Calculations with LAK in VASP are run on 13 crystals that contain zirconium, one after the other, until one has an effective hole mass of 1.10 mₑ within 0.06 mₑ. All structures had first been relaxed using r2SCAN.

The minimum direct gap of each candidate is known from earlier calculations:

```
candidate,structure,minimum direct gap (eV)
Zr3HfSe8,Amm2,0.93
ZrAl2O5,Cmcm,5.55
ZrHf3O8,R-3m,4.35
SrZrAl2O6,I-42m,3.32
NaLaZr2O6,Pmma,4.35
ZrTiSn2O6,P4mm,2.81
ZrTiO4,R-3m,2.30
Zr3HfS8,Amm2,1.47
ZrHfPb2O6,P4mm,3.04
ZrHf2TiO8,Cmmm,3.18
ZrP2S6,Fdd2,2.59
BaSrZrTiO6,Pmmm,3.02
Zr3SiO8,P2/m,3.33
```

Earlier data on crystals that contain zirconium show a trend. A larger minimum direct gap mostly comes with a larger effective hole mass.

We start with Zr3HfSe8, which gives 0.35 mₑ.

The result falls short of the target. We move to ZrTiO4, with a larger minimum direct gap of 2.30 eV, and get 0.74 mₑ.

The linear estimate for the minimum direct gap is about 3.56 eV. Zr3SiO8 (P2/m) comes closest among the remaining candidates, at 3.33 eV. Result: 2.17 mₑ.

Drawing a straight line through the last two results gives a minimum direct gap near 2.56 eV. Next is ZrP2S6, with 2.59 eV. It gives 1.64 mₑ.

The search stopped after four runs. According to the results and the search rule, the wanted minimum direct gap lies between 2.30 eV and 2.59 eV. No untried candidate has a minimum direct gap in this range. The closest result was 0.74 mₑ, for ZrTiO4.